Adjusting strain along [001] under uniaxial stress to set the band gap of Si3Ge2SnN8 (Pm)

Target: a band gap of 2.450 eV (tolerance 0.010 eV) for Si3Ge2SnN8 (Pm), adjusted through the strain along [001] under uniaxial stress. Method: PBE, the unnamed code. The computed settings are restricted to -2, -1, 0, +1 and +2 %.

At 0 %, the first calculation yields 2.368 eV. As the value is below the target and its dependence on the setting is not yet known, a further run was made at -2 %, yielding 2.452 eV. The result agrees with the target of 2.450 eV within the tolerance, so no further runs were made. An interpolation between the runs gives about -1.95 % as the setting for exactly 2.450 eV.